The aim is to identify, among 9 crystals that contain lanthanum, a crystal whose electronic permittivity is 4.0 to within 0.1. Candidates are calculated one after another with LDA using Quantum ESPRESSO. Prior to these calculations, all structures had been relaxed using PBEsol.

The table below lists, for each candidate, the band gap obtained in earlier calculations.

\begin{tabular}{lrr}
\hline
candidate & structure & band gap (eV) \\
\hline
La2O3 & P-3m1 & 3.8 \\
La2SeO2 & P-3m1 & 2.3 \\
Cs2NaLaCl6 & Fm-3m & 5.0 \\
LaCuSO & P4/nmm & 1.6 \\
LaCl3 & P6\_3/m & 4.0 \\
Cs2LiLaCl6 & Fm-3m & 4.8 \\
La2O3 & P6/mmm & 1.3 \\
LaYO3 & P3m1 & 4.0 \\
RbLaO2 & R-3m & 3.3 \\
\hline
\end{tabular}

Earlier results for crystals that contain lanthanum show that those with a larger band gap mostly have a lower electronic permittivity. This guides the choice of the next candidate.

The first calculation, for Cs2NaLaCl6, yields 2.8.

This result is too low. A crystal with a smaller band gap is therefore next. This is LaCl3, with a band gap of 4.0 eV. It gives 4.0.

This value lies within the tolerance, which identifies the crystal sought. The search stops after two runs.